The question is which of 12 films with (10-10) faces has an ionisation energy of 5.722 eV, within 0.080 eV. The ionisation energy is calculated for one candidate at a time, with PBE+D3(BJ) in CP2K. Before these calculations, the structures were relaxed with another method. That method was PBEsol.

The band gap of every candidate is known from earlier calculations. It is shown below.

```
candidate,crystal structure,film,band gap (eV)
ZnO(10-10),wurtzite,8.4 Å,1.1
AlN(10-10),wurtzite,10.8 Å,2.7
ZnTe(10-10),wurtzite,7.4 Å,1.8
AlGa3In2N6(10-10),P31m,9.9 Å,1.3
Ba3Cl5F(10-10),–,"14 Å, F at the surface",4.9
BaNaBi(10-10),P-62m,14.8 Å,0.4
CdPbS2(10-10),R-3m,5.8 Å,1.1
Ba3ICl5(10-10),–,"14 Å, I at the surface",3.6
Ge3Sn(10-10),P-3m1,"10.8 Å, H-capped",0.3
SiC(10-10),P6_3mc,"5.3 Å, H-capped",3.3
Al2GaInO6(10-10),P-3m1,5.5 Å,1.7
GaAs(10-10),wurtzite,6.9 Å,1.1
```

We use a rule from earlier results for films with (10-10) faces. In these crystals, the ionisation energy mostly rises with the band gap. So a larger band gap points to a higher ionisation energy. The first crystal tried is GaAs(10-10). The result is 4.958 eV. The result is too low. The search moves to a larger band gap. The next candidate is ZnTe(10-10), at 1.8 eV. It yields 5.131 eV. The value is too low. We therefore choose a crystal with a larger band gap. That crystal is AlN(10-10), with 2.7 eV. It gives 5.709 eV. This crystal meets the target within the tolerance. No further candidates are needed.